## Target density of NbC (rock salt) reached through the biaxial strain in the (001) plane

Calculations with PBEsol in VASP are used to find the biaxial strain in the (001) plane at which NbC (rock salt) has a density of 7.721 g/cm³, to within 0.020 g/cm³. Calculations are available for 0, +0.8, +1.6 and +2.4 % only.

The first calculation, at 0 %, results in 7.918 g/cm³. The result is too high, and stretching a crystal usually lowers its density. The next setting is therefore +0.8 %, for which 7.814 g/cm³ is obtained. From the last two runs, a straight line suggests about +1.52 %. The closest setting available is +1.6 %, which yields 7.711 g/cm³. At +1.6 %, a value of 7.711 g/cm³ is found, which meets the target. The search required three runs.

Each run described above is listed in the table, in order of execution.

```
strain (%),density (g/cm³)
0,7.918
0.8,7.814
1.6,7.711
```